We look among 11 crystals of two elements for a minimum direct gap of 1.7 eV, within 0.1 eV. The minimum direct gap is computed for a single candidate at a time, using TPSS in VASP 6.6.1. Before these calculations, the structures had been relaxed with LDA.

For each candidate, the table shows its known mean atomic mass.

| candidate | structure | mean atomic mass (u) |
|---|---|---|
| Ge3N4 | I-43d | 39 |
| GeO2 | rutile | 35 |
| Ge3N4 | Fd-3m | 39 |
| NiAs2 | C2/c | 70 |
| PtAs2 | C2/c | 115 |
| ZrO2 | fluorite | 41 |
| Si3Ge5 | R3m | 56 |
| Ge3N4 | P6_3/m | 39 |
| HfO2 | fluorite | 70 |
| GeC | R-3m | 42 |
| PdAs2 | C2/c | 85 |

The choice follows a trend seen in earlier results for crystals of two elements. In these crystals, the minimum direct gap mostly falls as the mean atomic mass rises. A higher mean atomic mass usually means a smaller minimum direct gap.

The search begins with NiAs2. The calculation gives 0.5 eV.

To bring the value up, we need a lower mean atomic mass. GeC has 42 u and gives 1.8 eV.

This is the crystal the search was looking for.